# Finding the strain along [100] under uniaxial stress that gives Ta3MoSe8 (Imm2) a desired uniaxial stress

We want to find the strain along [100] under uniaxial stress at which Ta3MoSe8 (Imm2) has a uniaxial stress of 1.561 GPa, to within 0.200 GPa, using r2SCAN+D3(BJ) calculations in VASP 6.6.1. Calculations are available only at the following settings: -1, -0.5, +0.5 and +1 %.

Starting at -1 %, the result is -1.597 GPa. The value so far is too low. Since more stretching needs more tensile stress, the next setting to try is +0.5 %, which gives 0.753 GPa. From a linear estimate based on the last two runs, the target should be reached near +1.02 %. The closest setting we can use is +1 %, and it yields 1.481 GPa. This is within the tolerance, so the search ends here after three runs.

For reference, all of the runs discussed so far are collected in the following table in the order in which they were made.

```
strain (%)  uniaxial stress (GPa)
-1                         -1.597
0.5                         0.753
1                           1.481
```